# Selection from crystals of three elements by bulk modulus

The search covers 9 crystals of three elements, with a target bulk modulus of 180.7 GPa and a tolerance of 6.0 GPa. Calculations are made with PET-MAD-S 1.6+D3(BJ) in UPET, one candidate at a time.

Earlier calculations give the following values of mean nearest-neighbour distance for the candidates.

| candidate | structure | mean nearest-neighbour distance (Å) |
|---|---|---|
| YSc5N6 | P2/m | 2.236 |
| Ga4Se3S | P3m1 | 2.424 |
| Li6SbAs | P4/mmm | 2.682 |
| MgZnCl4 | P2/m | 2.470 |
| PtSnS4 | C2/m | 2.425 |
| SrTiO3 | cubic perovskite | 2.108 |
| Ga5InS6 | Cm | 2.343 |
| Si4PbC5 | I-4m2 | 1.931 |
| HfSiSe | P4/nmm | 2.659 |

The choice is guided by a trend seen in earlier results for crystals of three elements: as the mean nearest-neighbour distance rises, the bulk modulus mostly falls.

1. For PtSnS4, the first candidate, the bulk modulus comes out as 45.0 GPa.
2. Too low. A smaller mean nearest-neighbour distance is chosen next, that of Si4PbC5 (1.931 Å), which yields 190.6 GPa.
3. Since the value is too high, SrTiO3 is calculated next for its larger mean nearest-neighbour distance of 2.108 Å. The result is 179.3 GPa.

This matches 180.7 GPa within the tolerance, so the search is concluded with this crystal.